# Search among crystals of three elements for a target density

The density of 12 crystals of three elements is calculated one candidate at a time, with r2SCAN in GPAW, until one reaches 6.538 g/cm³ within 0.400 g/cm³.

The following table gives the known mean atomic mass of each candidate.

```
candidate              mean atomic mass (u)
Au2PdSn (Heusler)                     154.8
K2AgF4 (I4/mmm)                        37.4
PdPt3As8 (R-3)                        107.6
TiCuMo (half-Heusler)                  69.1
TiRuTe (half-Heusler)                  92.2
YPt3B (Pm-3m)                         137.0
LiAuSn (P6_3/mmc)                     107.5
ScOF (P2_1/c)                          26.7
Zn2Ga5Ge (P3m1)                        69.0
Li2SeS (P6_3mc)                        31.2
Pd3PtSi4 (R3)                          78.3
In3As2N (Imm2)                         84.7
```

Within crystals of three elements, earlier results show mean atomic mass and density mostly rising together, a higher mean atomic mass with a higher density. This guides the search.

1. First candidate: K2AgF4. Its density comes out as 3.554 g/cm³.
2. The value lies below the target, so Zn2Ga5Ge is chosen for its higher mean atomic mass, 69.0 u. It yields 5.753 g/cm³.
3. Following a linear estimate, the target should lie at a mean atomic mass of about 80.3 u. No remaining crystal is closer to this than Pd3PtSi4, at 78.3 u. Its result is 8.900 g/cm³.
4. Drawing a straight line through the two most recent results points to a mean atomic mass of roughly 71.3 u. Among the candidates left, TiCuMo lies closest, at 69.1 u, and its calculation returned 6.404 g/cm³.

That is close enough to the target, and this crystal is the one looked for.